## Tuning the density of states near the Fermi level of V (bcc) by share of V replaced by Cr

Goal: a density of states near the Fermi level of 0.704 states/eV per atom (within 0.060 states/eV per atom) for V (bcc), reached by changing the share of V replaced by Cr. Calculations were done with PBEsol in VASP. Runs were only possible at 0, 25, 50 and 75 %.

Starting at 25 %, we obtained 1.262 states/eV per atom. Because the value was too high and one run gave no direction, we made a second run at 50 %. It came out at 0.889 states/eV per atom. The last step went the right way but not far enough, so the next run was at 75 %, further on. It gave 0.600 states/eV per atom. We found no setting that hit 0.704 states/eV per atom within the tolerance. The neighbouring settings 50 % and 75 % fell on either side of it, and the closer result came from 75 %, at 0.600 states/eV per atom. A straight line through both results crossed the target near 66 %.